**Data on crystals of space group I-4m2 that contain oxygen: selection by elastic constant C13**

A crystal with an elastic constant C13 of 70.2 GPa, to within 3.0 GPa, is to be found among 15 crystals of space group I-4m2 that contain oxygen. Each candidate is calculated in turn with SevenNet-0 in SevenNet 0.13.0. For each candidate, the mean nearest-neighbour distance had already been calculated. These values are collected in the table below.

| candidate | mean nearest-neighbour distance (Å) |
|---|---|
| CsKBrNO8 | 1.762 |
| ZrHfC2O8 | 1.538 |
| Zn4CdO5 | 2.031 |
| ZrTiSiSnO8 | 1.849 |
| La2Ti3MnO10 | 1.998 |
| MgZn4O5 | 2.000 |
| ZrTi2NbO8 | 1.868 |
| SnSiO4 | 1.848 |
| Zr2SiGeO8 | 1.779 |
| TaSbO4 | 2.046 |
| Li2ScInO4 | 2.147 |
| LaTaSi2O8 | 1.754 |
| Mg2Cu3O5 | 1.972 |
| Zn4CuO5 | 1.995 |
| Ti2SiGeO8 | 1.746 |

In the earlier results for crystals of space group I-4m2 that contain oxygen, the elastic constant C13 was mostly lower for crystals whose mean nearest-neighbour distance is larger. This trend guided the order in which candidates were examined.

The calculation for the first candidate, Mg2Cu3O5, yields 104.7 GPa. The last value lies above the target. Moving to a larger mean nearest-neighbour distance, Li2ScInO4 (2.147 Å) is calculated, and 69.2 GPa is obtained. The target 70.2 GPa is thereby met, so this crystal was taken as the one looked for.